# Looking among crystals of space group Fd-3m for one with the wanted density

The question here is which of 11 crystals of space group Fd-3m has a density of 5.87 g/cm³, within 0.40 g/cm³. The density is calculated with PBE in the unnamed code, one candidate at a time.

The mean atomic mass of each candidate is already known and is listed below.

| candidate | mean atomic mass (u) |
|---|---|
| PtGe | 134 |
| PbO2 | 80 |
| SiO2 | 20 |
| InSb2As3 | 97 |
| BaBi | 173 |
| Ta | 181 |
| GeN | 43 |
| BaN | 76 |
| AgB | 59 |
| CuRu | 82 |
| TaBe | 95 |

What helps here is that, for crystals of space group Fd-3m, earlier results show a higher mean atomic mass mostly going with a higher density. I picked candidates on that basis.

First came SiO2. Its density came out at 1.92 g/cm³. Since the result is below the target, I moved to a higher mean atomic mass and took BaN (76 u), which gave 5.95 g/cm³. Since that is close enough to 5.87 g/cm³, this crystal is the one the search was meant to find, and the search ends after two runs.